In this example we have 9 crystals of space group Cmm2 that contain selenium and want to find one whose minimum direct gap is 0.613 eV, within 0.070 eV. The minimum direct gap is calculated for one candidate at a time, using r2SCAN in GPAW. The following table lists the candidates together with their mean atomic mass, which is already known.

```
candidate      mean atomic mass (u)
MgZn3Se2S2                     55.3
TaCu3Se2S2                     74.2
Zn3SnSe2S2                     67.1
In8Te6SeS                     112.2
VCu3Se2S2                      58.0
NbCu3Se2S2                     63.2
Mg3Zn3Cd2Se8                   70.4
Zn2CdHgTe2Se2                 107.1
Zn3PbSe2S2                     78.2
```

For crystals of space group Cmm2 that contain selenium, earlier results suggest that a higher mean atomic mass usually goes together with a smaller minimum direct gap. This gives us a useful hint about which candidate to try next.

A first calculation for VCu3Se2S2 gives 1.414 eV. The result is too high. Following our rule, we turn to Zn3PbSe2S2, which has a higher mean atomic mass of 78.2 u, and obtain 2.042 eV. Contrary to the rule, Zn3PbSe2S2 takes us further from the target. Clearly the mean atomic mass alone does not decide the outcome, so we carry on. To bring the value down toward the target, we pick a crystal with a higher mean atomic mass, namely In8Te6SeS with 112.2 u. It yields 0.214 eV. From a linear estimate based on the last two results, the target lies at a mean atomic mass of about 104.8 u. Among those left, Zn2CdHgTe2Se2 is nearest (107.1 u) and gives 0.609 eV. This crystal therefore meets the target of 0.613 eV within the tolerance, and the search stops after four runs.